The target is a mean nearest-neighbour distance of 2.7129 Å for MoTe2 (single layer), with a tolerance of 0.0010 Å. The biaxial strain in its plane is varied between runs, each calculated with PBEsol in VASP. At settings other than 0, +1.2, +2.4 and +3.6 %, no runs could be done.

Starting at +2.4 %, one obtains 2.7216 Å. The current result is too high, and stretching a crystal usually moves its atoms apart. This fixes the side on which the next setting is chosen. At +1.2 % the calculation gives 2.7134 Å. The deviation from the target is now within the tolerance, and the search is concluded.